# Tuning the ionisation energy of MnI2 (single layer) through the strain along a shortest lattice vector under uniaxial stress

Using PBE in GPAW 26.7.0 with local orbitals, we determine the strain along a shortest lattice vector under uniaxial stress at which MnI2 (single layer) attains an ionisation energy of 5.085 eV, to within 0.010 eV. A relaxation with PBEsol provides the crystal structures used here. We compute this quantity only at -2, -1, 0, +1 and +2 %.

The first run, at 0 %, gives 5.136 eV.

A second run at -1 % gives 5.079 eV. It is needed because the first value is too high and one run does not show which way to move.

This result lies within the tolerance, and the search ends.

The runs, interpolated, reach precisely 5.085 eV at approximately -0.89 %.